This search looked for a crystal among 17 crystals that contain lead whose minimum direct gap was 1.48 eV to within 0.10 eV. Each candidate was calculated separately with HSE06 in VASP. All structures used here had been relaxed beforehand with PBE.

Values of mean atomic mass, available in advance for all candidates, are listed here.

```
candidate  structure  mean atomic mass (u)
CdPbTe2         R-3m                 143.7
PbZrO3        I4/mcm                  69.3
PbAs2S4         Pnma                  69.3
Ba2HfPbO6     P4/mmm                  75.6
ZrAl2PbO6        R32                  44.8
PbAs2O6        P-31m                  50.3
MgPb2SeS2       Imm2                  97.0
PbBiClO2        Cmcm                  96.7
Ba2TiPbO6       P4mm                  62.6
RbPbIBr2      P4/mmm                 115.9
Pb2SeS         P-4m2                 131.4
CdPbTeSe         R3m                 131.5
Pb4Te3Se        R-3m                 161.3
CdPbS2          P3m1                  95.9
ScTaPb2O6       Pmm2                  73.6
CsPbCl3         Amm2                  89.3
WPbO4         P2_1/c                  75.8
```

Candidates were picked using a trend seen in earlier results for crystals that contain lead, where those with a higher mean atomic mass mostly showed a smaller minimum direct gap.

RbPbIBr2 was calculated first and gave 2.03 eV.

The result was above the target, so the next candidate had a higher mean atomic mass. This was Pb2SeS (131.4 u), which gave 1.52 eV.

The tolerance was met with this crystal, and the search ended.